Electron affinity among films that contain gallium

The task is to find a crystal with an electron affinity of 4.424 eV, within 0.040 eV, among 10 films that contain gallium. The electron affinity of each candidate is computed separately with HSE06 in the unnamed plane-wave code. These calculations start from structures relaxed with r2SCAN. Values of band gap for the candidates, known from earlier calculations, are given in the table.

```
candidate           crystal structure    film  band gap (eV)
GaInAs2(11-20)                    R3m   6.2 Å          0.930
Ga2InB2Sb5(11-20)                 R3m   4.1 Å          1.643
ScGaCu2O4(11-20)                P-3m1   6.2 Å          2.432
GaAlN2(11-20)                     R3m   4.7 Å          2.554
GaIn5N6(10-10)                   P31m   5.2 Å          1.156
AlGa2InSb4(11-20)                 R3m  11.0 Å          1.080
AlGa2In2Sb5(11-20)                R3m   4.5 Å          1.704
Ga2In3As3P2(11-20)                R3m   6.2 Å          1.043
AlGaIn3Sb5(11-20)                 R3m   9.0 Å          1.295
AlGa4As5(11-20)                   R3m   8.0 Å          1.677
```

Among films that contain gallium, a larger band gap mostly goes with a smaller electron affinity, according to earlier results. The search uses this rule.

A first calculation, for AlGa2InSb4(11-20), yields an electron affinity of 3.881 eV.

The result is below target, so a smaller band gap is called for. GaInAs2(11-20) has 0.930 eV and comes out at 4.411 eV.

The condition is satisfied, and the search is complete after two runs.